Target: a density of 8.11 g/cm³ for HfSiO4 (I4_1md), within 0.03 g/cm³. Variable: pressure. Method: LDA in VASP 6.6.1. The calculations can be done at 0, 5, 10, 15 and 20 GPa and at no other setting.

At 5 GPa, the first run gives 7.70 g/cm³.

Because pressure raises the density and the current value is too low, the next setting to try is 10 GPa. This yields 7.84 g/cm³.

By a linear estimate the target lies near 19.6 GPa. The nearest setting available is 20 GPa. Result: 8.09 g/cm³.

This lies within the tolerance. The search ends.